A search over crystals of space group P3m1 that contain phosphorus for a given minimum optical phonon frequency

Calculations with PET-OMAD-S in UPET 0.3.1 are used to identify which of 9 crystals of space group P3m1 that contain phosphorus has a minimum optical phonon frequency of 28.5 cm⁻¹, to within 3.0 cm⁻¹. They are done one candidate at a time.

For each candidate, the bulk modulus has already been calculated. These values are collected in the following table.

```
candidate   bulk modulus (GPa)
In6AsPN4                 92.63
Al6AsPN4                121.26
In6Sb2AsP3               52.39
AlGa5In2P8               74.22
Ga6AsPN4                120.70
LuAlP2                   67.27
B3AsPN                  177.04
AlB2SbP2                105.27
AlInP2                   72.98
```

Earlier results for crystals of space group P3m1 that contain phosphorus show that those with a higher bulk modulus mostly have a higher minimum optical phonon frequency. This guides the choice of the next candidate.

We begin with B3AsPN, which gives 153.9 cm⁻¹. The result exceeds the target. The next candidate therefore has a lower bulk modulus: In6Sb2AsP3 (52.39 GPa), which gives 24.2 cm⁻¹. From the last two results, a linear estimate places the target near a bulk modulus of 56.52 GPa. LuAlP2, with 67.27 GPa, is the nearest candidate left and gives 50.3 cm⁻¹. In total, three runs were carried out. Their results, like the rule used to choose candidates, indicate that the wanted crystal should have a bulk modulus between 52.39 GPa and 67.27 GPa. Since no untried candidate lies within these bounds, the search stops at this point. The nearest value obtained was 24.2 cm⁻¹, for In6Sb2AsP3.